# The band gap of crystals of space group P2_1/c and selection of a candidate with the target value

A crystal with a band gap of 2.8 eV, within 0.1 eV, was searched for among 9 crystals of space group P2_1/c. To this end, the band gap was computed with VASP 6.6.1, using TPSS, for one candidate at a time. The structures used here were obtained from a preceding relaxation with PBE.

The following table gives the known mean atomic mass for each candidate.

```
candidate,mean atomic mass (u)
SiGeO4,27.45
CdNiSb4,109.69
LiLa2RuO6,48.18
HfTaO4,70.57
CdCoSb4,109.73
ZrO2,41.07
HfO2,70.16
GeSnO4,42.56
RhSi,65.50
```

Among crystals of space group P2_1/c, a higher mean atomic mass has been found in earlier results to go mostly with a smaller band gap, and the selection was guided accordingly.

1. A value of 0.9 eV was obtained for the first candidate, GeSnO4.
2. The result lay below the target. Accordingly, a candidate with a lower mean atomic mass was selected, namely SiGeO4 (27.45 u), which gave 2.8 eV.

Agreement within the tolerance was thereby obtained, and the search among the crystals was ended after two runs.